Target: a density of 4.898 g/cm³ for CaZnO2 (P3m1), give or take 0.010 g/cm³. The setting to find is the biaxial strain in the (0001) plane. Calculations are done with PBEsol in VASP. The available settings are -2, -1, 0, +1 and +2 %. There are no runs at any other setting.

Starting point: 0 %, which gives 4.958 g/cm³. The value so far is too high. Since stretching a crystal usually lowers its density, the next setting to try is +2 %, on the side that this points to. It gives 4.839 g/cm³. A linear estimate from the last two runs gives about +1.0 %. The closest available setting is +1 %, and it gives 4.897 g/cm³. That meets the target of 4.898 g/cm³ within the tolerance, which ends the search.

Written out in one place, the runs above in the order they were made:

| strain (%) | density (g/cm³) |
|---|---|
| 0 | 4.958 |
| 2 | 4.839 |
| 1 | 4.897 |